Setting the mean nearest-neighbour distance of Bi2SeO2 (I4/mmm): a search over strain along [001] under uniaxial stress

Target: a mean nearest-neighbour distance of 2.5407 Å for Bi2SeO2 (I4/mmm), within 0.0004 Å. Variable: strain along [001] under uniaxial stress. Method: PBE in Quantum ESPRESSO. Runs are available only at -1.5, -0.75, 0, +0.75 and +1.5 %.

The search begins at -1.5 %, with a result of 2.5324 Å. The last result was too low. Given that stretching a crystal usually moves its atoms apart, -0.75 % is chosen next. It yields 2.5344 Å.

By a linear estimate the target lies at about +1.61 %. The next run is at the nearest available setting, +1.5 %: 2.5408 Å. The target is 2.5407 Å, and this result is within tolerance. The search ends after three runs.